### Screening crystals with the antifluorite structure that contain magnesium for a target lattice parameter a

Among 9 crystals with the antifluorite structure that contain magnesium, we searched for one with a lattice parameter a of 9.80 Å, within 0.07 Å, calculating one candidate at a time with VASP at the PBE level. For every candidate, the mean atomic mass was available beforehand and is given below.

```
candidate  mean atomic mass (u)
Mg2I                         59
Cs2Mg                        97
Mg2Ge                        40
Mg2H                         17
Mg2Al                        25
Mg2Sn                        56
Mg2V                         33
Mg2C                         20
Mg2Hf                        76
```

In earlier results for crystals with the antifluorite structure that contain magnesium, crystals with a higher mean atomic mass mostly had a larger lattice parameter a as well, which guides the selection here.

We began with Mg2C, whose lattice parameter a comes out as 5.45 Å. Since the result falls short of the target, we moved to a higher mean atomic mass and calculated Cs2Mg (97 u), obtaining 9.81 Å. With this result, the search has found the crystal it was looking for, after two runs.